We wish to determine the pressure that brings the minimum optical phonon frequency of Sr2TiO4 (I4/mmm) to 114 cm⁻¹, to within 1 cm⁻¹. The calculations are made in UPET with PET-OMAD-S. It should be kept in mind that runs are possible at 0, 5, 10 and 15 GPa and at no other settings.

Our starting point is 15 GPa, which gives 141 cm⁻¹. Since the first run sat at the edge of the available settings and its value was too high, the remaining settings all lie on one side. Of these, 10 GPa is tried next and gives 134 cm⁻¹.

Assuming a straight line through the two most recent points, we expect the target at about -4.3 GPa. The run at 0 GPa, the nearest available setting, gives 115 cm⁻¹. Since this value is close enough to the target of 114 cm⁻¹, the search is complete. It took three runs.